## Exercise: matching a density within a set of crystals of space group C2/m that contain sulfur

Problem: which of 13 crystals of space group C2/m that contain sulfur has a density of 3.40 g/cm³, within 0.20 g/cm³? The density is calculated for one candidate at a time with PBEsol in Quantum ESPRESSO 7.5.

We start from the mean atomic mass, which is known for all candidates:

```
candidate	mean atomic mass (u)
Cr3S4	40.60
LiVS2	30.50
Na3YIn2S6	48.32
TaVS5	56.03
Pb4TeSeS2	137.44
Na6LiAgS4	31.75
MgVS2	34.84
Li3AlGa2S6	31.63
MnPb2S3	94.25
Cu2P2S7	37.59
Pb6Te3Se2S	151.33
GaInS3	56.14
LiFeS2O8	21.24
```

To guide the choice, we use a trend from earlier results for crystals of space group C2/m that contain sulfur: those with a higher mean atomic mass mostly have a higher density. To start, we take LiFeS2O8, which gives 3.07 g/cm³. As the value falls short of the target, the next candidate should have a higher mean atomic mass. This is LiVS2, at 30.50 u, which gives 3.51 g/cm³. This is the crystal we were looking for, so the search ends.